### Finding a crystal with a target formation energy among crystals that contain niobium

The aim is to find, among 14 crystals that contain niobium, a crystal whose formation energy is −0.54 eV/atom to within 0.10 eV/atom. The formation energy was computed with PBE in Quantum ESPRESSO, one candidate at a time.

Earlier calculations give the mean nearest-neighbour distance of every candidate. These values are collected in the table below.

| candidate | structure | mean nearest-neighbour distance (Å) |
|---|---|---|
| TiNbB2 | Pmn2_1 | 2.10 |
| Ba2NbAlO6 | Fm-3m | 2.17 |
| ZrHf2Nb2N5 | Imm2 | 2.23 |
| NaLiNb2O6 | R3 | 1.97 |
| Ti2NbN3 | C2/m | 2.12 |
| Nb2CN | P3m1 | 2.03 |
| MgNb2O6 | P4_2/mnm | 2.00 |
| NbW2Mo | P4mm | 2.77 |
| NbIrGe | Pnma | 2.55 |
| HfTi2NbN4 | P2/m | 2.17 |
| NbVO4 | I-4m2 | 1.99 |
| TaNbCoRu5 | Pmm2 | 2.70 |
| TaNbN | P4/nmm | 2.23 |
| Nb3Rh | Pm-3n | 2.66 |

In earlier results for crystals that contain niobium, the mean nearest-neighbour distance and the formation energy mostly rise together, so that a larger mean nearest-neighbour distance goes with a higher formation energy. We use this to pick candidates.

1. For the first candidate, NbW2Mo, the calculation yields a formation energy of −0.07 eV/atom.
2. The value lies above the target. A crystal with a smaller mean nearest-neighbour distance is therefore next: Nb3Rh, whose mean nearest-neighbour distance is 2.66 Å. It gives −0.29 eV/atom.
3. A linear estimate from the last two results places the target near a mean nearest-neighbour distance of 2.54 Å. The closest remaining candidate is NbIrGe, at 2.55 Å, which gives −0.53 eV/atom.

This crystal satisfies the target of −0.54 eV/atom, which ends the search.